### Setting the maximum zone-centre phonon frequency without LO shift of Sc3InN (Pm-3m) through the biaxial strain in the (001) plane

For Sc3InN (Pm-3m), a maximum zone-centre phonon frequency without LO shift of 572 cm⁻¹ is wanted, within 6 cm⁻¹. The biaxial strain in the (001) plane that gives it is found from PBEsol calculations in VASP. Available settings: -4.5, -3, -1.5 and 0 %. No other settings can be run.

The first run is made at 0 %. It gives 490 cm⁻¹.

Too low a value was returned by the first run. That run had been made at an extreme setting. For this reason the remaining candidates all lie on one side, and -1.5 % is taken next. The result is 530 cm⁻¹.

By a linear estimate, about -3.1 % is needed. This is rounded to -3 %. There, 574 cm⁻¹ is obtained.

The target of 572 cm⁻¹ is therefore reached within the tolerance. The search stops here.

The table below lists each run from the text above. The order is that in which the runs were made.

| strain (%) | max. phonon at Γ, no LO shift (cm⁻¹) |
|---|---|
| 0 | 490 |
| -1.5 | 530 |
| -3 | 574 |